## The volume per atom of K2O (antifluorite) as a function of strain along [001] under uniaxial stress

In this example, runs with PBEsol in VASP are made at different settings of strain along [001] under uniaxial stress until the volume per atom of K2O (antifluorite) lies within 0.020 Å³ of 21.190 Å³. The admissible settings are -1.6, -0.8, 0, +0.8 and +1.6 %, and no values between them are computed.

Starting at 0 %, the calculation gives 21.312 Å³. The value so far is too high. Since stretching a crystal usually gives it more volume, the next setting is −0.8 %, which gives 21.197 Å³. This is within the tolerance, so the search ends.